Finding a crystal of chosen minimum direct gap among crystals of three elements

This brief searches 12 crystals of three elements for a minimum direct gap of 2.6 eV within 0.1 eV. Candidates are calculated one by one with HSE06 in VASP 6.6.1. Each structure had first been relaxed with r2SCAN. The mean atomic mass of each candidate is already known and is listed below.

| candidate | mean atomic mass (u) |
|---|---|
| BaPdTe (I4_1md) | 124 |
| GaInSe2 (R3m) | 86 |
| AlGaS2 (I4/mcm) | 40 |
| CuSbSe2 (Pnma) | 86 |
| Al6C3N2 (R-3m) | 21 |
| HfWO5 (C2) | 63 |
| TiSnO4 (Cmmm) | 38 |
| AlIn4As5 (I-4m2) | 86 |
| Y2Si2O7 (Fd-3m) | 31 |
| Ag3PO4 (R3c) | 52 |
| InAlN2 (I-42d) | 42 |
| SnPb2Se3 (P-3m1) | 128 |

The choice is guided by earlier results for crystals of three elements: where the mean atomic mass is higher, the minimum direct gap is mostly smaller.

The first candidate is Ag3PO4, with a minimum direct gap of 2.2 eV. That is too low. The next candidate has a lower mean atomic mass: InAlN2 (42 u), which gives 2.5 eV. Close enough to 2.6 eV, so this crystal is the one looked for.